The goal was to identify which of 12 crystals that contain barium has a cohesive energy of 3.171 eV/atom to within 0.080 eV/atom. For this purpose, the cohesive energy was calculated with RPA@HF in VASP 6.6.1, one candidate after another. Structural relaxation had been carried out separately with r2SCAN before the properties were computed. For all candidates, the mean atomic mass is available in advance and is summarized below.

```
candidate  structure  mean atomic mass (u)
BaP            P-6m2                  84.2
BaC2            C2/m                  53.8
Ba2SiO4       I4/mmm                  52.4
BaO2          I4/mmm                  56.4
BaSb           P-6m2                 129.5
BaO        NiAs type                  76.7
Ba2SiGeN4        I-4                  53.9
BaAs           P-6m2                 106.1
BaBiAsO6        P312                  57.5
BaO         P6_3/mmc                  76.7
BaSrO4          Cmmm                  48.2
BaCaO4          Cmmm                  40.2
```

Since earlier results for crystals that contain barium show that a lower cohesive energy is mostly found where the mean atomic mass is higher, the search was directed accordingly. The initial calculation, for BaP, gives 3.482 eV/atom. The value exceeds the target, and we therefore selected BaAs, whose mean atomic mass of 106.1 u is higher. Its calculation gives 3.288 eV/atom. A straight line through the last two results puts the target at a mean atomic mass of about 119.3 u. Of the candidates left, BaSb comes nearest, with 129.5 u. It gives 3.194 eV/atom. Its value matches the target of 3.171 eV/atom within the tolerance, so this is the crystal that was sought.